The question was which of 11 crystals of space group R3m that contain sulfur has a band gap of 2.35 eV, within 0.09 eV. The band gap was calculated with PBE in CP2K 2026.2, for one candidate at a time. All structures used here had first been relaxed with PBEsol. Below, each candidate is given with its mean atomic mass, which was known in advance.

| candidate | mean atomic mass (u) |
|---|---|
| Mg2Zn3S5 | 40.51 |
| NiGeTeS | 72.75 |
| SrPbS3 | 78.20 |
| SrSnS3 | 60.50 |
| CuGeTeS | 73.96 |
| ScAgS2 | 54.24 |
| CdPbSeS | 107.66 |
| ZnS | 48.72 |
| Zn3Cd2Te2S3 | 77.23 |
| Cd5Te2Se2S | 100.73 |
| Mg4Cd4Se3S5 | 59.00 |

The candidates were chosen with the help of earlier results for crystals of space group R3m that contain sulfur, in which a higher mean atomic mass mostly goes together with a smaller band gap.

The first candidate taken was SrSnS3, and its band gap came out as 0.38 eV.

Too low a result was obtained, and the next candidate, Mg2Zn3S5, was picked for its lower mean atomic mass of 40.51 u. Its result is 2.34 eV.

The tolerance is met, so this is the crystal that was being looked for.